**Finding a target mean nearest-neighbour distance for Si2GeC (Cmm2) by varying the strain along [001] under uniaxial stress**

At which strain along [001] under uniaxial stress does the mean nearest-neighbour distance of Si2GeC (Cmm2) reach 2.068 Å, within 0.001 Å? We answer this with calculations using r2SCAN in VASP. Runs are available at 0, +1, +2 and +3 % and at no other settings.

To begin, we try +3 %. The result is 2.072 Å.

The value so far is too high. We know that stretching a crystal usually moves its atoms apart, so the next setting to try is +2 %. It gives 2.068 Å.

That result is close enough to 2.068 Å, and we can stop.